## HfRhGe (P-62m): finding the biaxial strain in the (0001) plane that gives a chosen density

At which biaxial strain in the (0001) plane does the density of HfRhGe (P-62m) come to 12.18 g/cm³, within 0.01 g/cm³? I answered this with PBEsol calculations in VASP. The available settings are 0, +0.75, +1.5 and +2.25 %. No runs are possible between or beyond these values.

The first run, at 0 %, gave 12.25 g/cm³.

The value so far is too high. Since stretching a crystal usually lowers its density, I moved to +0.75 %, which gave 12.18 g/cm³. Since this lies within the tolerance, no further runs were needed. The search took two runs in total.